Biaxial strain in its plane needed to reach a target minimum direct gap in Bi2S3 (single layer)

The task is to find the biaxial strain in its plane at which Bi2S3 (single layer) has a minimum direct gap of 1.64 eV, to within 0.01 eV. The calculations use rSCAN in GPAW 26.7.0. Keep in mind that runs exist only for 0, +1.2, +2.4 and +3.6 %, so the answer must be one of these settings.

At 0 %, the starting point, the result is 1.74 eV. The search began at one boundary of the settings, where the value proved too high. Moving to the only side left, it tries +1.2 % and finds 1.70 eV. Since the last step helped but fell short, we move further, to +2.4 %, where the value is 1.65 eV. This is within the tolerance, so the search ends here.

The table below lists every run described above, in the order in which it was carried out.

| strain (%) | minimum direct gap (eV) |
|---|---|
| 0 | 1.74 |
| 1.2 | 1.70 |
| 2.4 | 1.65 |